**Finding the biaxial strain in the (110) plane that gives Si2GeSn (P-4m2) the wanted strain normal to the plane**

At which biaxial strain in the (110) plane does the strain normal to the plane of Si2GeSn (P-4m2) come to -0.612 %, within 0.100 %? Calculations with GFN1-xTB in tblite answer this. The settings that can be run are -1, -0.5, +0.5 and +1 %, and nothing in between.

We start at -0.5 % and obtain 0.565 %. So far the result is too high, and it is known that a crystal that is stretched in a plane usually gets thinner across it. The search therefore continues with +1 % and obtains -1.128 %. Next, a linear estimate from the last two runs gives about +0.54 %, so the run is made at +0.5 %. It gives -0.559 %. This result lies within the tolerance, and the search ends here.

All the runs from this section are collected in the following table, in the order they were carried out.

| strain (%) | normal strain (%) |
|---|---|
| -0.5 | 0.565 |
| 1 | -1.128 |
| 0.5 | -0.559 |